My question here is simple: what biaxial strain in the (10-10) plane brings the in-plane stress of WMoN2 (P3m1) to 4.680 GPa, give or take 0.700 GPa? To find out, I ran PET-OMAD-S calculations in UPET 0.3.1. I could only run the calculations at -1, -0.5, +0.5 and +1 %, so the answer has to come from those settings.

I started at -1 % and got -5.923 GPa. So far the value was too low. It is well established that more stretching needs more tensile stress, so the next setting to try was +0.5 %, and it gave 3.284 GPa. The last step helped but was not enough. Going on to +1 %, I obtained 6.582 GPa. In the end no setting did the job. +0.5 % and +1 % are neighbours in the range, and the target of 4.680 GPa lies between their results, but neither lands within the tolerance. The closer of the two is +0.5 %, with 3.284 GPa. A straight line between them would reach the target at about +0.71 %.

I have gathered all of these runs in the table that follows, listed in the order I ran them.

```
strain (%),in-plane stress (GPa)
-1,-5.923
0.5,3.284
1,6.582
```